## Pressure as a means of setting the volume per atom of Nb4P2O (P-6m2)

The aim is to find the pressure that brings the volume per atom of Nb4P2O (P-6m2) to 15.41 Å³ with a tolerance of 0.03 Å³. Calculations are carried out at the optB88-vdW level in SIESTA. Runs are available exclusively at 0, 2, 4 and 8 GPa, and no intermediate settings were examined.

The first calculation, at 0 GPa, gives 16.04 Å³.
The present value is too high. Because pressure lowers the volume per atom, the appropriate next setting is 2 GPa, and this yields 15.87 Å³.
A linear estimate based on the last two runs places the target near 7.4 GPa. The closest setting available is 8 GPa, which yields 15.40 Å³.
The target is reproduced within the tolerance, and the search terminates at this point.